**Thickness of a film with (010) faces required for a target electron affinity of MgCd3Se2S2 (Cm)**

Target: an electron affinity of 3.72 eV for MgCd3Se2S2 (Cm), within 0.02 eV, set by thickness of a film with (010) faces. Runs use PBEsol in VASP 6.6.1. Runs can be performed at 4.2, 6.3, 8.4 and 10.5 Å and at no other setting.

At 6.3 Å, the first result is 3.95 eV. Too high. One run gives no direction, so a second is made at 8.4 Å: 4.16 eV.

Since the last step led away from the target, the search turns to 4.2 Å, giving 3.73 eV. This meets the target within the tolerance, and no further runs are needed.